**The minimum direct gap of crystals of space group I4_1/amd and the search for a target value**

This section identifies which of 9 crystals of space group I4_1/amd has a minimum direct gap of 1.7 eV, within 0.2 eV. We calculated candidates one by one with TASK in GPAW. We took the structures from earlier relaxations with PBEsol. For each candidate, the table gives the known mean atomic mass.

| candidate | mean atomic mass (u) |
|---|---|
| GeO2 | 34.9 |
| HfZnN2 | 68.0 |
| ZrO2 | 41.1 |
| SiO2 | 20.0 |
| CaHfN2 | 61.6 |
| TiO2 | 26.6 |
| SnO2 | 50.2 |
| MgHfN2 | 57.7 |
| ZnCr2O4 | 33.3 |

The choice of candidates followed a trend from earlier results for crystals of space group I4_1/amd. In these, the minimum direct gap mostly falls as the mean atomic mass rises. ZnCr2O4 was calculated first. It gives 2.3 eV. The result exceeds the target. GeO2, with its higher mean atomic mass of 34.9 u, gives 4.5 eV. For GeO2, the value went the wrong way. The mean atomic mass alone does not decide the result. To lower the result, we chose MgHfN2, whose mean atomic mass is higher (57.7 u). This gives 1.6 eV. The result lies within the tolerance. This crystal is the one sought for a target of 1.7 eV, found after three runs.